We have 12 crystals of three elements and want one whose estimated Vickers hardness is 3.72 GPa, give or take 0.60 GPa. We calculate the estimated Vickers hardness for one candidate after another with PBEsol in VASP. We know the bulk modulus of every candidate from earlier calculations. The table shows them.

| candidate | bulk modulus (GPa) |
|---|---|
| GaAl3N4 (P-43m) | 199 |
| Al3AsP2 (P-4m2) | 82 |
| AlIn3As4 (P-43m) | 60 |
| Ga2In3P5 (C2) | 72 |
| Al2PN (P3m1) | 117 |
| In3BSb4 (P-43m) | 52 |
| Al4P3N (Amm2) | 98 |
| AlBSb2 (R3m) | 67 |
| AlGa3Sb4 (P-43m) | 53 |
| AlB3N4 (Cm) | 308 |
| Ga5In3Sb8 (I-4m2) | 47 |
| In2AsP (I-42d) | 61 |

Earlier results for crystals of three elements show that those with a higher bulk modulus mostly have a higher estimated Vickers hardness. We use that to pick which candidate to try.

The first candidate is AlBSb2, which gives 5.89 GPa.

Too high. We move to a lower bulk modulus and take Ga5In3Sb8, whose bulk modulus is 47 GPa. It gives 3.63 GPa.

This crystal fits 3.72 GPa, and the search ends here after two runs.